Runs with r2SCAN in VASP are made on 11 crystals that contain sulfur, one candidate at a time, to find one with an effective hole mass of 2.9 mₑ to within 0.1 mₑ. Before these calculations, all structures were relaxed with PBEsol. For each candidate, the minimum direct gap from previous calculations is listed below.

```
candidate           minimum direct gap (eV)
WSnS5 (C2)                             0.36
Zn3Cd3SeS5 (P3m1)                      1.77
Cs4Au6S5 (P31m)                        2.61
MgPb2Se2S (Cmc2_1)                     1.39
Zn3Pb2SeS4 (R3m)                       1.48
Mg5TeS4 (I-4m2)                        2.54
Mg3Cd3SeS5 (P3m1)                      2.23
AgSbSO (P3m1)                          1.74
AlInS3 (P6_3/mmc)                      1.84
Cd2HgSeS2 (P3m1)                       0.43
Mg6Te3Se2S (Pm)                        2.58
```

Previous results suggest that, for crystals that contain sulfur, the effective hole mass is mostly larger where the minimum direct gap is larger. Candidates are picked with this in mind. A first run on Zn3Pb2SeS4 returns an effective hole mass of 0.4 mₑ. Below target, hence a candidate with a larger minimum direct gap: Cs4Au6S5, with 2.61 eV, giving 2.9 mₑ. This crystal meets the target of 2.9 mₑ, so no further candidates need checking.